# Searching crystals of three elements for a target minimum direct gap

We search among 14 crystals of three elements for one with a minimum direct gap of 2.2 eV within 0.1 eV, computing one candidate at a time with HSE06+D3(BJ) in VASP 6.6.1. Before these calculations, we relax the crystal structures with r2SCAN+D3(BJ). Each candidate comes with a known mean atomic mass, as listed here:

<table>
<tr><th>candidate</th><th>structure</th><th>mean atomic mass (u)</th></tr>
<tr><td>MoSeS</td><td>R3m</td><td>69.0</td></tr>
<tr><td>ZrSn3S8</td><td>Cm</td><td>58.7</td></tr>
<tr><td>In2TeSe</td><td>P-3m1</td><td>109.1</td></tr>
<tr><td>H2C3S2</td><td>P2_1/c</td><td>14.6</td></tr>
<tr><td>AlSnTe3</td><td>P-31m</td><td>105.7</td></tr>
<tr><td>P8TeSe11</td><td>P1</td><td>62.2</td></tr>
<tr><td>SiSeS</td><td>P2/m</td><td>46.4</td></tr>
<tr><td>H2Se6C7</td><td>P-1</td><td>37.3</td></tr>
<tr><td>BiTeI</td><td>P3m1</td><td>154.5</td></tr>
<tr><td>Si3GeS8</td><td>I-42m</td><td>34.4</td></tr>
<tr><td>GeSn3Se8</td><td>P-3m1</td><td>88.4</td></tr>
<tr><td>W2TeS3</td><td>C2/m</td><td>98.6</td></tr>
<tr><td>H8C9O</td><td>P2_1/c</td><td>7.3</td></tr>
<tr><td>H8C9S</td><td>P2_1/c</td><td>8.2</td></tr>
</table>

Among crystals of three elements, a higher mean atomic mass has mostly gone together with a smaller minimum direct gap in earlier results, and the search makes use of this.

Candidate one is SiSeS, which yields 1.6 eV.

To raise the result, we pick H2C3S2, whose mean atomic mass is lower at 14.6 u. The calculation gives 2.2 eV.

The value meets the target of 2.2 eV within the tolerance, so this crystal is the one we want.